We want to know at which strain along [100] under uniaxial stress the band gap of V2Zn2O7 (C2/m) comes to 2.264 eV, give or take 0.006 eV. The calculations were done with r2SCAN in GPAW. I should say that runs are possible at -3.6, -2.4, -1.2 and 0 % and at nothing in between.

At 0 %, the first calculation gave 2.312 eV.

Next comes -1.2 %, with a result of 2.264 eV. The reason for this choice is that the first run, at an end of the available settings, gave a value that was too high, which leaves only one side open. This result is close enough to 2.264 eV, so no further runs are needed. The search took two runs in total.